At which pressure does the entropy at 298 K of Al (fcc) come to 22.5 J/(K·mol of atoms), within 0.2 J/(K·mol of atoms)? We answer this with PBEsol calculations in VASP. Runs are available at 0, 2.5, 5 and 10 GPa and at no other setting.

We start at 2.5 GPa and obtain 25.4 J/(K·mol of atoms). Too high so far. Lacking a direction from a single run, we calculate at 10 GPa and obtain 22.6 J/(K·mol of atoms). That meets the target of 22.5 J/(K·mol of atoms) within the tolerance, and the search stops after two runs.